# Determination of the pressure at which YAl7N8 (P4/mmm) attains a given volume per atom

The volume per atom of YAl7N8 (P4/mmm) is to be brought to 9.14 Å³, with a tolerance of 0.01 Å³, by varying the pressure. All values are obtained from PET-OMAD-S calculations in UPET 0.3.1. The settings at which a calculation may be performed are restricted to 0, 1.5, 3 and 4.5 GPa.

At 0 GPa, the calculation yields 9.30 Å³.

It is known that pressure lowers the volume per atom. With the current value too high, the setting is therefore moved to 3 GPa, and 9.18 Å³ is obtained.

From a linear estimate based on the last two results, the target should be reached near 4.0 GPa. The run is therefore made at 4.5 GPa, the closest setting available, and 9.12 Å³ is obtained.

The target of 9.14 Å³ cannot be met with the available settings. It falls between the results for the adjacent settings 3 GPa and 4.5 GPa, neither of which is close enough. The setting 4.5 GPa is the nearest, with 9.12 Å³. By straight-line interpolation, the target would be reached at about 4.0 GPa.